A crystal with a chosen minimum direct gap from among crystals that contain aluminium

The question here is which of 10 crystals that contain aluminium has a minimum direct gap of 1.21 eV, within 0.10 eV. The minimum direct gap is calculated with LDA in SIESTA 5.4.2, for one candidate at a time. The geometries on which these values rest were obtained earlier by relaxation with PBEsol. The mean atomic mass is already known for every candidate and is listed in the table below.

```
candidate,structure,mean atomic mass (u)
AlInB2N4,P3m1,27.43
AlGaInN3,P3m1,42.26
Al3InSb4,P-4m2,85.35
SrZrAl2O6,Imm2,32.88
Al3In2SbAs4,R3m,73.20
Al2SiGeO7,Cm,24.24
Al2InAs2P,I-4m2,58.27
NbAlPb2O6,P4/mmm,63.03
Al3Ga2P5,Imm2,37.53
Al2InN3,I-4m2,35.13
```

Earlier results for crystals that contain aluminium show that those with a higher mean atomic mass mostly have a smaller minimum direct gap. This guides the choice among the candidates. Taking Al3InSb4 as the first candidate, we obtain a minimum direct gap of 0.90 eV. This is too low, so a crystal with a lower mean atomic mass comes next: Al3In2SbAs4, whose mean atomic mass is 73.20 u. It gives 0.26 eV. The result for Al3In2SbAs4 has moved away from the target, against the rule of thumb, so the mean atomic mass cannot be all that counts. The search nevertheless goes on. As the last result is too low, we move to Al2InAs2P, whose mean atomic mass is lower at 58.27 u, and obtain 1.20 eV. This is the crystal that was sought, and the search ends here.